A screen of crystals that contain titanium for a chosen shear modulus

Among 10 crystals that contain titanium, we look for one whose shear modulus comes to 92 GPa, with a tolerance of 4 GPa. We compute the shear modulus candidate by candidate, using PET-OMat-S in UPET. Earlier calculations give the formation energy of each candidate, as listed below.

<table>
<tr><th>candidate</th><th>structure</th><th>formation energy (eV/atom)</th></tr>
<tr><td>TiCoPd3Si10</td><td>R3m</td><td>-0.278</td></tr>
<tr><td>TiTaSi2</td><td>Pmmm</td><td>-0.379</td></tr>
<tr><td>Ti2Al5Ag</td><td>P2</td><td>-0.156</td></tr>
<tr><td>Ti3Al6Ni2W</td><td>P2/m</td><td>-0.390</td></tr>
<tr><td>TiWGe2</td><td>Pmm2</td><td>-0.118</td></tr>
<tr><td>TiNb2C3</td><td>Immm</td><td>-0.669</td></tr>
<tr><td>HfTi2CrN4</td><td>Cmmm</td><td>-1.431</td></tr>
<tr><td>TiTa2Nb2N5</td><td>R-3m</td><td>-1.095</td></tr>
<tr><td>Ti2SiC</td><td>Pmn2_1</td><td>-0.525</td></tr>
<tr><td>TiGaAu</td><td>half-Heusler</td><td>-0.411</td></tr>
</table>

Earlier results show a trend for crystals that contain titanium. When their formation energy is higher, their shear modulus is mostly lower, so I let this guide the choice. We begin the search with Ti2Al5Ag. Its shear modulus comes out as 29 GPa. The value falls short of the target. We therefore try TiNb2C3, which has a lower formation energy of -0.669 eV/atom, and obtain 168 GPa. From a linear estimate based on the last two results, we expect the target near a formation energy of -0.389 eV/atom. The nearest remaining candidate is Ti3Al6Ni2W, at -0.390 eV/atom, which yields 58 GPa. Drawing a straight line through the last two points, we find the target at a formation energy of roughly -0.476 eV/atom. We choose Ti2SiC, whose formation energy of -0.525 eV/atom lies closest, and obtain 90 GPa. That is close enough to 92 GPa, and the search ends with this crystal.